# Tuning the volume per atom of Ge (diamond) by share of Ge replaced by Si

The question is at which share of Ge replaced by Si the volume per atom of Ge (diamond) reaches 22.346 Å³, within 0.200 Å³. We answer it with PET-OMat-S calculations in UPET. Only the settings 0, 37.5, 50, 87.5 and 100 % can be used here, so any value in between has to be judged from these runs.

Run 1 is at 100 % and yields 20.422 Å³. We began at the edge of the range of settings, and the value fell short. The search can only continue on the remaining side, and the next candidate is 87.5 %, giving 20.767 Å³.

Fitting a straight line to the last two runs gives about 30 %. The nearest available setting, 37.5 %, yields 22.391 Å³. This is acceptably close to the target of 22.346 Å³, so the search is complete.